Which of the crystals that contain zirconium has the maximum zone-centre phonon frequency without LO shift we want

Here is how I searched the 11 crystals that contain zirconium for one with a maximum zone-centre phonon frequency without LO shift of 555.71 cm⁻¹, to within 10.00 cm⁻¹. Each maximum zone-centre phonon frequency without LO shift was calculated separately with PET-OMat-S in UPET.

Each candidate's volume per atom was already available from earlier calculations, and the table below lists them.

| candidate | structure | volume per atom (Å³) |
|---|---|---|
| ZrWSe5 | I4mm | 41.3 |
| MgZrIr6Si4 | P6/mmm | 16.0 |
| ZrTi2CrN4 | P2/m | 10.1 |
| ZrTiSi2 | P2_1/m | 16.4 |
| Zr2TiNbSi4 | Pmm2 | 16.8 |
| ZrTa3C4 | Pmmm | 11.6 |
| Zr2C | R-3m | 17.3 |
| ZrCoPt2Si4 | Pm | 15.1 |
| Zr2FePd3 | R-3m | 16.9 |
| Zr2FeRuSe2 | R3m | 17.8 |
| ZrVN2 | Imm2 | 10.6 |

In earlier results for crystals that contain zirconium, the ones with a larger volume per atom mostly have a lower maximum zone-centre phonon frequency without LO shift, so I picked candidates with that in mind.

The first candidate was ZrTa3C4, with a maximum zone-centre phonon frequency without LO shift of 654.56 cm⁻¹. This was too high, which called for a larger volume per atom. I chose Zr2C at 17.3 Å³, and the result was 549.67 cm⁻¹. This is therefore the crystal the search was meant to find, reached after two runs.